To find out at which strain along [111] under uniaxial stress the density of HfRu (CsCl type) equals 14.117 g/cm³ to within 0.010 g/cm³, a series of PBEsol calculations was run in SIESTA 5.4.2. Only the settings -1.5, 0, +1.5 and +3 % were available for the runs.

The first run, at 0 %, gives 14.043 g/cm³. Physics gives a clear hint here: stretching a crystal usually lowers its density. With the value too low, the next setting to try was −1.5 %, and it produced 14.118 g/cm³.

That is within the tolerance, so this run concluded the search. If one interpolates between the runs, the value of exactly 14.117 g/cm³ would lie at about −1.48 %.